Which biaxial strain in the (001) plane gives Ga4SbAs3 (Cm) a mean nearest-neighbour distance of 2.4816 Å, to a tolerance of 0.0010 Å? Runs with PBEsol in VASP settle the question. Only the settings 0, +0.5, +1 and +1.5 % may be used for the runs.

At 0 %, the starting point, the result is 2.4688 Å. The value so far is too low. Since stretching a crystal usually moves its atoms apart, the next setting is +0.5 %, which gives 2.4741 Å. A straight line through the last two runs reaches the target at about +1.21 %. The nearest available setting, +1 %, gives 2.4793 Å. The change was in the right direction but too small, and +1.5 %, further along, is tried next, giving 2.4847 Å. Between the adjacent settings +1 % and +1.5 % the result passes through the target of 2.4816 Å, but neither value is within the tolerance. The best available is +1 %, at 2.4793 Å. By linear interpolation the target would be reached at about +1.21 %.